# Tuning the pressure of AlN (zinc blende) by volume per atom

Task: find the volume per atom at which AlN (zinc blende) has a pressure of -0.7 GPa ± 0.2 GPa, using HSE06 in VASP 6.6.1. The available settings are 10.43, 10.479, 10.514, 10.648 and 10.671 Å³, and no others.

At 10.514 Å³, the first result is -2.5 GPa. The current result is too low. Because a smaller volume means a higher pressure, the step goes to 10.43 Å³. It gives -0.8 GPa. The target is met at 10.43 Å³, with -0.8 GPa, after two runs in total.